At which biaxial strain in the (001) plane does the band gap of Cs4Br3Cl (Cmmm) come to 4.40 eV, within 0.01 eV? Calculations with PBE+D4 in CP2K answer this. Structural relaxation was done in advance with PBE, and these calculations start from the relaxed structures. Calculations can be run only at the following settings: -1.5, -1, -0.5 and 0 %.

A first run at 0 % gives 4.31 eV. The starting setting sat at the edge of what is available, and the value it produced is too low. That leaves only settings on one side. Running -0.5 % next gives 4.36 eV. From the last two runs, a linear estimate places the target near -0.90 %. The run at -1 %, the nearest available setting, gives 4.38 eV. Drawing a straight line through the last two results gives about -1.50 % for the target. The closest setting that can be run is -1.5 %. It gives 4.40 eV. This is within the tolerance, so the search ends here after four runs.